Target: an ionisation energy of 5.60 eV, with a tolerance of 0.10 eV, from a pool of 16 single layers. We calculate candidates one by one with PBE in GPAW. We already have the band gap for all candidates from earlier calculations. Here they are.

| candidate | band gap (eV) |
|---|---|
| Ge2Sb2S5 | 0.6 |
| CuAuBr2O4 | 0.7 |
| Sc2SnTe4 | 0.6 |
| Hf4SeS7 | 1.1 |
| GeBiSbTe3Se | 0.7 |
| TeO2 | 2.8 |
| MgBeCl4 | 5.9 |
| ZrHf2TeSe5 | 0.2 |
| BiAsS3 | 1.0 |
| TiCdCl6 | 2.0 |
| CrI2 | 0.5 |
| MnBi2Te2Se2 | 0.6 |
| Zr2PtSnSe8 | 0.4 |
| Sb4Te2Se3S | 0.5 |
| ZrHf3Se6S2 | 0.6 |
| Al2Ge2S5 | 0.1 |

We can use what is known for single layers. In earlier results, those with a larger band gap mostly had a higher ionisation energy, so that is how we pick. Starting with ZrHf2TeSe5, we get 5.12 eV. Too low. We move to a larger band gap and take BiAsS3, with 1.0 eV, which gives 6.17 eV. Above the target, so a smaller band gap is next: CrI2 with 0.5 eV. Result: 4.76 eV. Since that is too low, we choose CuAuBr2O4, with a larger band gap of 0.7 eV, and obtain 6.54 eV. That is too high, so the next pick has a smaller band gap: Ge2Sb2S5, at 0.6 eV. It gives 5.56 eV. That matches the target 5.60 eV within the tolerance, so this is the crystal we wanted.